Which of 11 crystals of space group Fm-3m has a formation energy of -1.2725 eV/atom, within 0.1000 eV/atom? We calculate the formation energy one candidate at a time with PBEsol in VASP 6.6.1.

Earlier calculations give the mean nearest-neighbour distance for each candidate, as the table lists.

| candidate | mean nearest-neighbour distance (Å) |
|---|---|
| Ca2NiMoO6 | 2.07 |
| Ba2ZrNbO6 | 2.21 |
| SrGe2PbO6 | 2.07 |
| Cs2CoCuF6 | 2.22 |
| Ca3In | 3.44 |
| ZrRuPb2O6 | 2.15 |
| Ca2CuWO6 | 2.08 |
| La2MnCrS6 | 2.47 |
| Rb2MnF6 | 2.08 |
| Zn3Au | 2.67 |
| Rb2GaAuCl6 | 2.65 |

The choice follows a trend from earlier results for crystals of space group Fm-3m: where the mean nearest-neighbour distance is larger, the formation energy is mostly higher. Our first calculation, for Rb2MnF6, yields a formation energy of -2.7208 eV/atom. The result is too low, so we move to a crystal with a larger mean nearest-neighbour distance: Zn3Au, with 2.67 Å. It gives -0.0922 eV/atom. The linear estimate through the last two points is a mean nearest-neighbour distance of 2.41 Å. The nearest candidate still open is La2MnCrS6, with 2.47 Å. The result is -1.2739 eV/atom. With this result the crystal matches -1.2725 eV/atom, and the search stops after three runs.